Setting the in-plane stress of TaNb4N5 (P-6m2) by biaxial strain in the (11-20) plane

At what biaxial strain in the (11-20) plane does the in-plane stress of TaNb4N5 (P-6m2) reach 7.78 GPa, within 2.00 GPa? We answer this with r2SCAN calculations in VASP. Calculations can only be run at the following settings: -2.4, -1.2, +1.2 and +2.4 %.

The first run, at −1.2 %, gives −9.25 GPa. The value so far is too low. Since more stretching needs more tensile stress, the next run uses +2.4 %, which gives 17.10 GPa. From the last two runs, a linear estimate gives roughly +1.1 %. The run at +1.2 %, the closest available, yields 8.84 GPa. Close enough to 7.78 GPa, so the search is complete.